**Search among crystals of four elements for a specified value of the transverse speed of sound**

The task is to identify which of 13 crystals of four elements has a transverse speed of sound of 3.039 km/s within 0.070 km/s. Candidates are calculated one after another with MACE-MPA-0, using MACE. The following table lists the volume per atom of the candidates as determined in earlier calculations.

| candidate | volume per atom (Å³) |
|---|---|
| MgZnCd2S4 (Amm2) | 25.208 |
| ZrTaNbN3 (Cm) | 11.235 |
| Zr2V3W4Mo (Cmm2) | 16.446 |
| TaNb2CoRu8 (Cm) | 14.730 |
| TiCr3Mo4N8 (P3m1) | 9.428 |
| AlGa3SbP3 (P3m1) | 23.093 |
| YScInN3 (I4mm) | 13.234 |
| LuScTa2O8 (P2) | 12.326 |
| Ti3CoPd2Ge3 (Amm2) | 15.086 |
| Al6As4PN (Pm) | 20.414 |
| FeCo2Ni4Ag (Pmm2) | 11.964 |
| Na4ZnCdS4 (I222) | 23.369 |
| BaSrRu2O6 (Amm2) | 13.191 |

In earlier results for crystals of four elements, the volume per atom and the transverse speed of sound mostly change in opposite directions. This relation, limited to crystals of four elements, served as a guide in the search.

Starting with LuScTa2O8, a value of 2.834 km/s is obtained. Since the value is too low, the search moves to a smaller volume per atom. For FeCo2Ni4Ag, with 11.964 Å³, 3.010 km/s is obtained. This crystal is thus the one sought, and no further candidates were calculated. In total, two runs were made.